**On the choice of biaxial strain in its plane that gives WS2 (single layer) a desired minimum optical phonon frequency**

The question here is at which biaxial strain in its plane the minimum optical phonon frequency of WS2 (single layer) reaches 300.45 cm⁻¹, within 0.60 cm⁻¹, and calculations with GFN1-xTB in tblite 0.8.0 are used to answer it. The calculations, however, can be carried out only at the settings 0, +1, +2 and +3 %, and the answer must therefore be sought among these values.

The search opens with a run at +3 %, which gives 295.82 cm⁻¹. Since the first run used a boundary setting and fell short of the target, there was no choice about the direction in which to proceed. The following run, with +1 %, gave 304.67 cm⁻¹.

A linear estimate from the last two results places the target at about +2.0 %, so the next run is made at +2 %, the closest setting available, and gives 300.44 cm⁻¹. With this value inside the tolerance, the search comes to an end.